Which of 13 films that contain aluminium has an ionisation energy of 5.17 eV, within 0.07 eV? Candidates are calculated one by one with PBE in VASP.

For each candidate, mean nearest-neighbour distance is already known from earlier calculations:

| candidate | crystal structure | film | mean nearest-neighbour distance (Å) |
|---|---|---|---|
| Al2GaInN4(010) | Cm | 6.5 Å | 1.8846 |
| AlGa2InAs4(11-20) | R3m | 10.3 Å | 2.4961 |
| Al2Ga2BiSb2As(11-20) | – | 9 Å, As at the surface | 2.6081 |
| Al2In3Sb3As2(11-20) | R3m | 4.4 Å | 2.6227 |
| ScAl2GaN4(110) | P4mm | 4.3 Å | 2.0241 |
| GaAlP2(11-20) | P3m1 | 3.9 Å | 2.3057 |
| Al3PN2(100) | Imm2 | 6.7 Å | 1.9231 |
| VAlO4(100) | I-4m2 | 5.5 Å | 1.7733 |
| Al4SiO8(001) | C2/m | 22.3 Å | 1.7790 |
| AlInP2(11-20) | R3m | 8.1 Å | 2.4046 |
| AlP(110) | zinc blende | 13.6 Å | 2.3604 |
| AlIn2N3(100) | Cmc2_1 | 5.1 Å | 1.9818 |
| Al4Bi2SbP(11-20) | P3m1 | 4.3 Å | 2.5605 |

Guide for the selection: in earlier results for films that contain aluminium, mean nearest-neighbour distances and ionisation energies mostly move in opposite directions.

Run 1, AlP(110): 5.71 eV. Result too high. Next candidate Al4Bi2SbP(11-20), mean nearest-neighbour distance 2.5605 Å, larger than before. Result 5.14 eV. This crystal meets the target within tolerance. The search stops here.